# Crystals of space group R3: looking for a given formation energy

Using PBEsol in SIESTA, we calculate the formation energy of candidates from a set of 10 crystals of space group R3, one at a time, until one lies within 0.070 eV/atom of -2.053 eV/atom. The table below lists the mean nearest-neighbour distance of each candidate, taken from earlier calculations.

```
candidate   mean nearest-neighbour distance (Å)
ZnCo4Ge3                                  2.353
InAgAu4                                   2.906
GaCo4Ge3                                  2.361
Mg2Zn3CdO6                                1.991
Ni4P3S5                                   2.199
TiFe3O6                                   1.920
LiHf2BiO6                                 2.092
ZnCdSiGeO6                                1.874
NbV3W2C3                                  2.051
Ni4Si3Ge                                  2.365
```

The choice is guided by what earlier results show for crystals of space group R3: where the mean nearest-neighbour distance is larger, the formation energy is mostly higher as well.

First we calculate Ni4P3S5 and get -0.541 eV/atom. We are above the target. The next crystal, TiFe3O6, has a smaller mean nearest-neighbour distance (1.920 Å) and gives -1.872 eV/atom. The last two results give a linear estimate of about 1.882 Å for the mean nearest-neighbour distance. Of the crystals still left, ZnCdSiGeO6 is closest at 1.874 Å. Its result is -2.013 eV/atom. This is the one we were looking for, found after three runs.